# Search over pressure for a chosen maximum zone-centre phonon frequency without LO shift of Si4SnC5 (I-4m2)

This search looks for the pressure at which the maximum zone-centre phonon frequency without LO shift of Si4SnC5 (I-4m2) equals 921.89 cm⁻¹ within 3.00 cm⁻¹. Each run is a PBEsol calculation in the unnamed code. Only the following settings can be used for a run: 0, 5, 10 and 15 GPa.

At 5 GPa, the first calculation yields 898.97 cm⁻¹. Since the result is too low and one point does not show the direction, I add a run at 10 GPa. It yields 919.99 cm⁻¹. That is within the tolerance, so the search stops here.